I want the share of Ti replaced by Pb at which Ti2AlN (P6_3/mmc) has a lattice parameter a of 2.9661 Å, to within 0.0009 Å. The runs are PBEsol calculations in the unnamed plane-wave code. Runs are possible at 0, 2.78, 6.25 and 25 % only, so I have to work with those points.

Run 1, at 2.78 %, gives 2.9690 Å.

The value is above the target, but one point is not enough to know which way to go. At 6.25 % I get 2.9730 Å.

From a straight line through the last two runs the target should lie at about 0.3 %. At 0 %, the closest I can use, I get 2.9645 Å.

I end the search without a match. 2.9661 Å lies between the results for 0 % and 2.78 %, which are neighbours, yet both miss by more than the tolerance. 0 % comes nearest with 2.9645 Å. Interpolating linearly between them, I would expect 2.9661 Å at about 1.0 %.